# Selecting from single layers by ionisation energy

We look among 14 single layers for one with an ionisation energy of 6.491 eV, within 0.100 eV. The ionisation energy is calculated for one candidate at a time, with optB88-vdW in CP2K. For each candidate, the mean nearest-neighbour distance is known from earlier calculations. The values are as follows.

| candidate | mean nearest-neighbour distance (Å) |
|---|---|
| WMoTe4 | 2.79 |
| ZnCdCl4 | 2.53 |
| MoTe2 | 2.77 |
| WMoO4 | 2.03 |
| Ti2CO2 | 1.88 |
| WMoSe4 | 2.57 |
| BiSb3S6 | 2.68 |
| PtSe2 | 2.54 |
| WMoS4 | 2.42 |
| HfSnS4 | 2.57 |
| WMoBr4O4 | 2.06 |
| Nb2O5 | 1.85 |
| Sb2S3 | 2.76 |
| MoS2 | 2.43 |

Among single layers, those with a larger mean nearest-neighbour distance mostly have a lower ionisation energy, according to earlier results. The search uses this trend. The first candidate is ZnCdCl4. Its ionisation energy comes out at 8.155 eV. This is too high, so a crystal with a larger mean nearest-neighbour distance is next: WMoTe4, with 2.79 Å. It gives 4.899 eV. By a straight line through the last two points, the target lies near a mean nearest-neighbour distance of 2.66 Å. We take BiSb3S6, with 2.68 Å, and obtain 6.460 eV. It meets the target within the tolerance. The search ends after three runs.